Screening crystals of space group P6_3/mmc for a target bulk modulus

Objective: one of 13 crystals of space group P6_3/mmc with a bulk modulus of 211 GPa, to within 7 GPa. Method: SevenNet-l3i5 in SevenNet, one candidate per run.

Previously calculated volumes per atom for all candidates are as follows.

```
candidate  volume per atom (Å³)
Mo3SiC2                   12.10
NiPtGe                    13.61
Ti3GaN2                   11.90
Ga2Cd4O7                  14.34
Li3Ag                     16.99
NaCuAs                    20.73
CdNi2Si                   14.00
Ti3InN2                   12.80
Ta3Al3C5                  11.29
CuInS2                    23.82
Ti3AlN2                   11.99
GaCuS2                    19.88
ScZn4InO7                 12.86
```

For crystals of space group P6_3/mmc, a lower bulk modulus is mostly found together with a larger volume per atom, according to earlier results. Candidates are chosen accordingly. The search starts with Ti3AlN2: 194 GPa. The value falls short of the target. Ta3Al3C5, whose volume per atom is smaller at 11.29 Å³, is calculated next. It gives 208 GPa. This crystal is therefore identified as the one sought, and no further candidates are examined.